### Search for a given electron affinity in films with (001) faces

Which of 10 films with (001) faces reaches an electron affinity of 3.102 eV, within 0.100 eV? WC calculations in SIESTA 5.4.2 test one candidate at a time. The structures were relaxed beforehand with PBEsol, a different method. Each candidate's band gap, taken from earlier calculations:

\begin{tabular}{lrrr}
\hline
candidate & crystal structure & film & band gap (eV) \\
\hline
Sr2TiO4(001) & I4/mmm & 6.3 Å & 1.8 \\
BaLa2HfO6(001) & P2\_1/c & 17.4 Å & 3.4 \\
ZrTiO4(001) & P2/c & 12.7 Å & 2.2 \\
ZrHfO4(001) & P2\_1 & 15.6 Å & 3.4 \\
TiO2(001) & Pnma & 13.5 Å & 2.6 \\
ZnSiO3(001) & C2/m & 5.5 Å & 2.7 \\
Na2SO4(001) & Fddd & 12.3 Å & 5.0 \\
PbS(001) & rock salt & 14.8 Å & 0.7 \\
SiGe2F(001) & – & 10 Å, H-capped, F at the surface & 0.6 \\
LiNbO3(001) & C2/c & 9.8 Å & 2.8 \\
\hline
\end{tabular}

Since a larger band gap has mostly meant a smaller electron affinity for films with (001) faces in earlier results, the next candidate is picked by its band gap.

1. Starting with TiO2(001), the calculated electron affinity is 3.798 eV.
2. To come down, the next choice is BaLa2HfO6(001), whose band gap of 3.4 eV is larger. It gives 0.431 eV.
3. The linear estimate from the last two results is a band gap of about 2.8 eV. The closest remaining candidate is LiNbO3(001), at 2.8 eV: 3.120 eV.

The result meets the target of 3.102 eV, which ends the search with this crystal.